Using WC in GPAW, we look for the biaxial strain in the (0001) plane at which SiO2 (P3_221) reaches a band gap of 5.963 eV, allowing 0.005 eV either way. We relaxed the structures with r2SCAN first and then ran the calculations on them. The available settings are -1, -0.5, 0, +0.5 and +1 %, and no others can be run.

The first result, at -1 %, is 5.973 eV. The first run already used the setting at one end of the range, and the result came out too high. That leaves only the settings on one side, so the next run uses 0 %, which gives 5.928 eV. With -1 % and 0 % on either side of the target, -0.5 % is the natural next step. It gives 5.950 eV. This search finishes without a setting inside the tolerance. The closest result is 5.973 eV, from -1 %. The target of 5.963 eV falls between the results of the neighbouring settings -1 % and -0.5 %, and a straight-line estimate places it near -0.78 %.